Which of 8 crystals of three elements has a formation energy of −0.832 eV/atom, within 0.080 eV/atom? I calculate the formation energy candidate by candidate with r2SCAN in VASP. Earlier calculations give the following volume per atom for the candidates.

```
candidate,structure,volume per atom (Å³)
V2Zn2O7,C2/m,12.12
YGaO3,Pnma,11.03
Al2GaBi3,Imm2,32.18
Zn2CdSe3,Cmc2_1,24.62
GaIn3Sb4,R3m,33.67
Ge2SnO6,C2/c,13.34
WSnO5,Pmn2_1,14.06
Cd3GeS4,R3m,20.56
```

Guide for the search: among crystals of three elements, earlier results show that a larger volume per atom mostly comes with a higher formation energy.

For the first candidate, GaIn3Sb4, the result is −0.225 eV/atom.

The value is above the target. I move to Al2GaBi3, whose volume per atom is smaller (32.18 Å³), and obtain −0.005 eV/atom.

With Al2GaBi3, the value moved away from the target. This shows that the volume per atom is not the only thing that counts. I continue. Since the result exceeds the target, I choose Zn2CdSe3, with a smaller volume per atom of 24.62 Å³. It yields −0.810 eV/atom.

This is the crystal sought. The search is complete.